## Matching a set band gap: survey of crystals that contain sulfur

We require a crystal, from 13 crystals that contain sulfur, whose band gap is 2.5 eV (tolerance 0.1 eV). Each candidate is calculated in turn with SIESTA at the revPBE+D3 level.

Values of formation energy from earlier calculations are available for all candidates and are given here.

| candidate | formation energy (eV/atom) |
|---|---|
| Bi2Sb2Se3S3 (R3m) | -0.393 |
| Zn3TeSeS (P3m1) | -0.604 |
| BiSb3S6 (R3m) | -0.371 |
| ZnCd2Hg2S5 (Imm2) | -0.564 |
| CdHgS2 (R3m) | -0.505 |
| BiSbTe2S (R3m) | -0.222 |
| Hg3SeS2 (Imm2) | -0.246 |
| BaS (rock salt) | -2.370 |
| Cd3HgTe3S (Imm2) | -0.342 |
| Zn6Te2SeS3 (P31m) | -0.663 |
| Cd3HgTe3S (Ima2) | -0.344 |
| Cd3SeS2 (Imm2) | -0.697 |
| Mg6ZnCdS8 (Cmmm) | -1.416 |

Among crystals that contain sulfur, a higher formation energy has generally gone with a smaller band gap in earlier results, and the search is steered accordingly. The first calculation, for Cd3SeS2, yields 1.1 eV. The value falls short of the target. We therefore moved to BaS, whose formation energy is lower at -2.370 eV/atom, and obtained 2.5 eV. This crystal fits the target, and the search stops here.